For TaNbCN (P3m1), the biaxial strain in the (11-20) plane giving a density of 9.38 g/cm³, to within 0.01 g/cm³, was sought through a series of calculations with PBEsol in VASP. Calculations could be carried out only at -2.4, -1.2, 0, +1.2 and +2.4 %.

The search began at 0 %, where the calculation gave 9.34 g/cm³. The result up to this point was too low. Because stretching a crystal usually lowers its density, the setting was changed to -2.4 %. This gave 9.41 g/cm³. From the last two runs, a linear estimate placed the target at roughly -1.4 %. The nearest setting available was -1.2 %, which gave 9.38 g/cm³. This met the tolerance, and the search stopped after three runs.